Finding the pressure that gives YSbTe4 (P-6m2) a chosen mean nearest-neighbour distance

Calculations with PBE in VASP are used to find the pressure at which YSbTe4 (P-6m2) has a mean nearest-neighbour distance of 3.0267 Å. A deviation of up to 0.0030 Å is accepted. Only 0, 1.5, 3 and 4.5 GPa are possible as settings for the runs.

Starting at 0 GPa, the calculation gives 3.0954 Å.

The current result is too high, and pressure usually brings the atoms closer together. The search therefore continues with 3 GPa, which gives 3.0472 Å.

A linear estimate from the last two runs points to about 4.3 GPa. The closest setting on offer is 4.5 GPa. It gives 3.0273 Å.

That meets the target within the tolerance, so the search finishes with three runs.